## Setting the thickness of a film with (110) faces for a given band gap of CdTe (zinc blende)

Sought is the thickness of a film with (110) faces at which CdTe (zinc blende) has a band gap of 2.220 eV (within 0.010 eV). Calculations with HSE06@PBE in GPAW 26.7.0 are used for this. The calculations were done on structures that had previously been relaxed with PBEsol. Runs may be carried out at 6.9, 9.2, 11.5 and 13.8 Å, and at no other settings.

First, 9.2 Å is tried. This gives 2.154 eV. Too low a value is found, but one run does not show the direction. A second run at 11.5 Å gives 2.024 eV. The value moved away from the target. A run on the other side, at 6.9 Å, gives 2.223 eV. Since the tolerance is satisfied, the search stops at this point, after three runs.

The runs described in this section are listed below in chronological order.

| thickness (Å) | band gap (eV) |
|---|---|
| 9.2 | 2.154 |
| 11.5 | 2.024 |
| 6.9 | 2.223 |